This section determines the pressure at which the change in volume per atom of BAs (zinc blende) reaches -5.348 %, within 0.200 %. The answer is obtained from GFN1-xTB calculations in tblite. The available runs are restricted to the settings 2.5, 5, 7.5 and 10 GPa.

A first calculation at 7.5 GPa gives -4.200 %. This is above the target, and a single run does not show in which direction to move. A second run is therefore made at 2.5 GPa. It gives -1.523 %. Drawing a straight line through the two most recent results gives about 9.6 GPa for the target. The run at 10 GPa, the nearest available setting, gives -5.391 %. This meets the target within the tolerance, and the search is concluded.